**Tuning the minimum direct gap of SnS2 (CdI2 type) by number of layers**

At which number of layers does the minimum direct gap of SnS2 (CdI2 type) reach 1.672 eV, within 0.009 eV? This is determined by calculations with LDA in VASP 6.6.1. The crystal structures had been relaxed beforehand with PBE+D3(BJ). No settings other than 1, 2, 3 and 5 layers can be run.

The first run is made at 2 layers. Result: 1.564 eV.
Result too low. A second setting, 3 layers, is tested to fix the direction. It gives 1.558 eV.
Wrong direction. A run on the other side, at 1 layer, gives 1.672 eV.
This is within the tolerance, and the search ends.

The table below lists each run described above, in the sequence in which it was made.

| layers | minimum direct gap (eV) |
|---|---|
| 2 | 1.564 |
| 3 | 1.558 |
| 1 | 1.672 |